### The transverse strain of Zr3HfSe12 (Cm) as a function of strain along [010] under uniaxial stress

Using r2SCAN+D3(BJ) in the unnamed plane-wave code, we look for the strain along [010] under uniaxial stress at which Zr3HfSe12 (Cm) reaches a transverse strain of 0.36 %, allowing a deviation of 0.07 %. It is worth keeping in mind that the runs are limited to a fixed set of settings, namely -3, -1.5, +1.5 and +3 %.

Our first run is at +1.5 %. It gives −0.34 %.

As a crystal that is stretched in one direction usually shrinks across it, and the present value is too low, the search moves towards −3 %. With this setting we obtain 0.68 %.

The linear estimate from the last two runs is about −1.6 %. The nearest available setting is −1.5 %, and there the value is 0.33 %.

This result is close enough to the target of 0.36 %, and the search stops after three runs.